**Selection of a crystal by band gap from crystals that contain mercury**

This search runs through 14 crystals that contain mercury one at a time, calculating the band gap with HISS in the unnamed code, until one gives 1.375 eV within 0.080 eV. The structures used here come from a prior relaxation with HSE06. Known beforehand for all candidates is the mean atomic mass, given here:

| candidate | structure | mean atomic mass (u) |
|---|---|---|
| Cd3Hg2SeS4 | I-4m2 | 95 |
| Li2HgSiSe4 | I-4 | 70 |
| Cu2HgGeS4 | I-42m | 66 |
| CuAgHgSiTe4 | I-4 | 114 |
| Mg4Cd5HgTe10 | C222 | 107 |
| AlAgHg2S4 | I-42m | 83 |
| Mg4CdHg5Te10 | C2 | 124 |
| Li2HgSiSe4 | I-42m | 70 |
| Mg2CdHg2Te5 | C222 | 120 |
| Li2HgSiSe4 | Aem2 | 70 |
| MgHgTe2 | I-42d | 120 |
| InHgPSe | R3m | 106 |
| Mg2CdHgTe4 | P3m1 | 109 |
| Mg2Hg3Te5 | I-4m2 | 129 |

Among crystals that contain mercury, a higher mean atomic mass has mostly gone with a smaller band gap in earlier results. The search uses this as a guide. For InHgPSe, the first candidate, the band gap is 0.938 eV. Since the value is below the target, the search moves to a lower mean atomic mass. Cd3Hg2SeS4, at 95 u, yields 1.384 eV. With this result inside the tolerance, the crystal is identified and the search is complete after two runs.